Which of 8 crystals of space group Fmm2 that contain arsenic has a formation energy of −0.1938 eV/atom, within 0.0040 eV/atom, is examined here with PBEsol in Quantum ESPRESSO 7.5, the formation energy being calculated for one candidate at a time. The following table lists the candidates together with their volume per atom, taken from earlier calculations.

| candidate | volume per atom (Å³) |
|---|---|
| AlIn3Sb2As2 | 29.806 |
| Al2Ga2Sb3As | 27.180 |
| Al2Ga2AsP3 | 20.863 |
| Ga6Cu2AsP3Te4 | 23.629 |
| In8AsP7 | 25.753 |
| Al3InSb2As2 | 27.080 |
| Ga6Cu2As3PTe4 | 24.359 |
| Al2GaInSb2As2 | 26.973 |

For crystals of space group Fmm2 that contain arsenic, it is known from earlier results that the formation energy is mostly higher where the volume per atom is larger. This relation served as a guide in the search.

A value of −0.2684 eV/atom is found for the first candidate, Ga6Cu2AsP3Te4. The result lies below the target. Accordingly, In8AsP7, whose volume per atom of 25.753 Å³ is larger, is calculated next and gives −0.1999 eV/atom. A linear estimate from the two most recent results suggests a volume per atom of roughly 25.942 Å³. The closest candidate left is Al2GaInSb2As2, at 26.973 Å³, which yields −0.1941 eV/atom. This crystal is therefore the one that was sought, and the search was concluded after three runs.